Adjusting the biaxial strain in the (001) plane to obtain the required density in FePd3 (Cu3Au type)

The question addressed here is which biaxial strain in the (001) plane gives FePd3 (Cu3Au type) a density of 10.430 g/cm³, to within 0.010 g/cm³. Runs are carried out with PET-OMat-S in UPET. The available runs are restricted to -1.2, 0, +1.2 and +2.4 %.

The search begins at 0 %, where the value is 10.601 g/cm³.

It is known that stretching a crystal usually lowers its density. With the present value too high, the search therefore moves to +2.4 %, which returns 10.436 g/cm³. This falls within tolerance, so the search is complete after two runs.